The question addressed here is what biaxial strain in the (001) plane gives Zr2HfTiN4 (Pmm2) a mean nearest-neighbour distance of 2.1959 Å, allowing a deviation of 0.0030 Å. It is answered by calculations with r2SCAN in VASP. The setting may take the values -3, -1.5, 0, +1.5 and +3 % and no others.

The value obtained at 0 %, the starting point, is 2.2127 Å. The result up to this point is too high. Given that stretching a crystal usually moves its atoms apart, the setting -1.5 % is taken next, and it gives 2.1958 Å. This result is close enough to the target, within the stated tolerance, and the search ends at this point.